## Comparing crystals of four elements against a target longitudinal speed of sound

This brief searches 14 crystals of four elements for one whose longitudinal speed of sound is 7.933 km/s, to within 0.100 km/s. Each candidate is calculated in turn with MACE-MPA-0, using MACE. Earlier calculations give the volume per atom for every candidate, as shown in the table.

```
candidate    structure  volume per atom (Å³)
PtRu3Si3Ge          Pm                 14.43
Ba3HfTi2O9       P-3m1                 13.67
Li2HgSiSe4       I-42m                 24.71
Mg2TiGeO6           R3                 10.36
MnCoPdPt          Pmmm                 14.13
CsLaTa2O6        Fm-3m                 13.79
ZrHfN2O             Cm                 12.27
Lu2ScAlO6       P4/mmm                 11.25
ZrAl2PbO6       P4/mmm                 10.55
MgHg3S2O2         P3m1                 20.78
Co6Ni2Si3Ge         Pm                 10.91
Si4GeSnC2          I-4                 16.10
HfGeSn2O8         Cmm2                 11.82
HfTiPb2O6         Amm2                 13.98
```

Among crystals of four elements, a larger volume per atom mostly goes with a lower longitudinal speed of sound, according to earlier results. The search uses this to choose the next candidate.

The first candidate is Si4GeSnC2, and its longitudinal speed of sound comes out as 5.744 km/s. Since the value is too low, we turn to Mg2TiGeO6, with a smaller volume per atom of 10.36 Å³. The result is 7.932 km/s. That matches the target of 7.933 km/s, so this is the crystal that was sought.